Adjusting biaxial strain in the (0001) plane to reach a target mean nearest-neighbour distance in GaInP2 (R3m)

Calculations at the PBE level in CP2K are used here to find at which biaxial strain in the (0001) plane the mean nearest-neighbour distance of GaInP2 (R3m) equals 2.4332 Å, within 0.0010 Å. At present, the calculations can be carried out at -0.75, 0, +0.75 and +1.5 % only.

The search begins at +0.75 %, which gives 2.4466 Å.

Our value at this stage is too high, and stretching a crystal usually moves its atoms apart. The next setting is therefore 0 %, with a result of 2.4393 Å.

The linear estimate through the last two points is about -0.63 %. At -0.75 %, the nearest setting available, the result is 2.4325 Å.

Being within the tolerance, this result concludes the search.